**CsF (rock salt): share of Cs replaced by Rb required for a target lattice parameter a**

Search over the share of Cs replaced by Rb for CsF (rock salt), target lattice parameter a 5.7153 Å, tolerance 0.0200 Å. Method PBEsol, program VASP 6.6.1. The calculations can be done at 0, 25, 50, 75 and 100 % and at no other settings.

Starting at 100 %, the result is 5.6097 Å. The starting setting was the end of the available range, and its value was too low. The search can move in one direction only. Next: 50 %, giving 5.8055 Å. A linear estimate gives about 73 %. Run at 75 %, nearest possible: 5.7142 Å. The target was 5.7153 Å, and this result is within tolerance. Done.